So we have 17 single layers to pick from. Target in-plane Young's modulus: 184.7 N/m, tolerance 6.0 N/m. Calculations are PET-OMAD-S in UPET, one crystal at a time. Here is what earlier calculations give for the mean nearest-neighbour distance of each candidate.

```
candidate      mean nearest-neighbour distance (Å)
SnBiSbTe4                                     3.06
GeBi2Te4                                      3.00
PbPSe3                                        2.38
SnTe                                          2.90
TiGeO3                                        1.94
BAs                                           1.95
WO2                                           2.03
BP                                            1.85
MoS2                                          2.39
Bi                                            2.99
ZrS2                                          2.55
Bi2TeSe2                                      2.96
Si3C5                                         1.60
HfIN                                          2.43
BSb                                           2.14
Ga3In3Te2SeS3                                 2.53
Sn2BrN                                        2.37
```

Earlier results on single layers tell us something. Mean nearest-neighbour distances and in-plane Young's moduli mostly move in opposite directions there. A larger mean nearest-neighbour distance points to a lower in-plane Young's modulus. That guides the search. For BAs, the in-plane Young's modulus is 111.7 N/m. That's our starting point. That's below the target. We go for a smaller mean nearest-neighbour distance: Si3C5, with 1.60 Å. Result: 187.1 N/m. That is close enough to 184.7 N/m. We are done after two runs.